# Search of crystals that contain aluminium for a wanted band gap

The question was which of 9 crystals that contain aluminium has a band gap of 3.43 eV, within 0.10 eV. The band gap was calculated with LDA in ABINIT, for one candidate at a time.

Earlier calculations have already provided the mean nearest-neighbour distance of every candidate. These values are listed here:

```
candidate  structure  mean nearest-neighbour distance (Å)
ScAlB2N4        P3m1                               1.6542
AlPt5P        P4/mmm                               2.5054
HfAlB4          Pmmm                               1.9558
GaAl3N4        P-43m                               1.8829
Al2GaN3        I-4m2                               1.8845
Al2Ir         P4/mmm                               2.5241
AlInAs2         P3m1                               2.4791
AlAu2         I4/mmm                               2.6999
Al2InN3        I-4m2                               1.9278
```

The candidates were chosen with the help of earlier results for crystals that contain aluminium, in which a larger mean nearest-neighbour distance mostly goes together with a smaller band gap. The first calculation was done for AlAu2 and gave a band gap of 0.00 eV. To bring the result up, GaAl3N4 was taken next, as its mean nearest-neighbour distance of 1.8829 Å is smaller. It gave 3.40 eV. This crystal is therefore the one that was looked for, and the search was ended there.